The aim is to find, by calculation with PBEsol in VASP, the biaxial strain in the (001) plane for which the strain normal to the plane of Hf2Ti3N5 (Immm) equals 0.509 % within 0.100 %. Calculations are available at -1.6, -0.8, +0.8 and +1.6 % and at no other settings.

At +1.6 %, the starting point, the result is -1.034 %. With the current result too low, the next step follows from the fact that a crystal that is stretched in a plane usually gets thinner across it. That step is -0.8 %, and its value is 0.530 %. The target of 0.509 % is thereby met within the tolerance, after two runs in all. By interpolation between the runs, a value of exactly 0.509 % lies at about -0.768 %.